# Picking one of the crystals of three elements by its effective hole mass

Here is our question. Which of 8 crystals of three elements has an effective hole mass of 0.73 mₑ, within 0.03 mₑ? We calculate the effective hole mass for one candidate at a time, using AM05+U in VASP 6.6.1. Earlier calculations give the band gap of each candidate. The table below lists these values.

<table>
<tr><th>candidate</th><th>structure</th><th>band gap (eV)</th></tr>
<tr><td>Mg2ZnO3</td><td>P-3m1</td><td>3.6</td></tr>
<tr><td>NbAg3S4</td><td>P-43m</td><td>1.7</td></tr>
<tr><td>MgZnO2</td><td>P4/mmm</td><td>2.4</td></tr>
<tr><td>Sr3CaO4</td><td>Pm-3m</td><td>3.2</td></tr>
<tr><td>BaSr3O4</td><td>Pm-3m</td><td>2.4</td></tr>
<tr><td>Sr3NiO4</td><td>Pm-3m</td><td>0.8</td></tr>
<tr><td>Sr3PbO4</td><td>Pm-3m</td><td>1.6</td></tr>
<tr><td>Cd5Te3Se2</td><td>I-4m2</td><td>0.5</td></tr>
</table>

Here is a useful pattern from earlier results. Among crystals of three elements, the effective hole mass is mostly larger when the band gap is larger. This guides the search. First we calculate Cd5Te3Se2. The result is 0.14 mₑ. The value lies below the target. The next candidate should have a larger band gap. MgZnO2 has 2.4 eV, and it gives 0.80 mₑ. The value lies above the target. The next candidate should have a smaller band gap. Sr3PbO4 has 1.6 eV, and it gives 0.17 mₑ. This result is too low. So we pick a crystal with a larger band gap. We choose NbAg3S4, whose band gap is 1.7 eV. It gives 0.74 mₑ. This is the crystal we were looking for. The search stops here.